Calculations with PBE in VASP 6.6.1 are used to determine the thickness of a film with (11-20) faces at which ZnS (P6_3mc) attains a minimum direct gap of 2.48 eV, to within 0.03 eV. Runs are possible at no settings other than 3.8, 5.8, 7.7 and 9.6 Å, so the question can be answered only to within the spacing of this set.

A first calculation at 5.8 Å yields 2.63 eV. The value so far lies above the target, but one run alone does not reveal the direction in which to move, so a second is made at 9.6 Å, giving 2.48 eV. With this value inside the tolerance, the search comes to an end.